## A search for a given formation energy among crystals of space group C2/m

We search 12 crystals of space group C2/m for a formation energy of -1.40 eV/atom, within 0.09 eV/atom, using LAK calculations in VASP, one candidate after another.

Known from earlier calculations, the mean nearest-neighbour distance of each candidate is given in the following table.

```
candidate	mean nearest-neighbour distance (Å)
NbAs2	2.64
Mg2Sb2O7	1.92
WPb2O5	2.00
Li5TaSe5	2.59
SiGeSn2O8	1.87
ZnSn2O3	2.12
HfTiSn2O8	2.02
Al3Cu	2.69
Li5TaO5	1.97
TaNbRe2	2.77
Ca2BiSbO6	2.10
Ti2SiGe	2.63
```

Among crystals of space group C2/m, earlier results show that a larger mean nearest-neighbour distance mostly goes with a higher formation energy. We use this to choose the next candidate.

We start with TaNbRe2. Its formation energy comes out as -0.27 eV/atom.

That is too high, so the next candidate should have a smaller mean nearest-neighbour distance: Li5TaSe5, with 2.59 Å. It gives -1.10 eV/atom.

Too high. A smaller mean nearest-neighbour distance is needed, so ZnSn2O3 (2.12 Å) is next, giving -1.46 eV/atom.

Since the result lies within the tolerance, the search is over and this crystal is the one sought.